For SiC (wurtzite), the question is which biaxial strain in the (0001) plane gives a strain normal to the plane of 0.101 % within 0.020 %. Each run is a PBE calculation in VASP 6.6.1. The entries for this crystal cover -1, -0.5, +0.5 and +1 % and no other settings.

First run: -1 %, giving 0.189 %.

The value so far is too high. Since a crystal that is stretched in a plane usually gets thinner across it, the next run uses -0.5 %, which gives 0.092 %. The result meets the target of 0.101 % within the tolerance. The search is complete.